The question here is what thickness of a film with (11-20) faces brings the ionisation energy of GaIn3As4 (R3m) to 4.930 eV, to within 0.005 eV. Calculations with PBE in the unnamed code answer it. The settings we could run are 4.3, 6.5, 8.6 and 10.8 Å. Nothing in between was computed.

Run 1 at 6.5 Å comes out at 4.941 eV. The value is above the target, but one run says nothing about the slope. A second run at 10.8 Å gives 4.872 eV. The target lies between the results at 6.5 Å and 10.8 Å, so next is 8.6 Å, between them. It gives 4.928 eV. This one is inside the tolerance, and the search ends with three runs.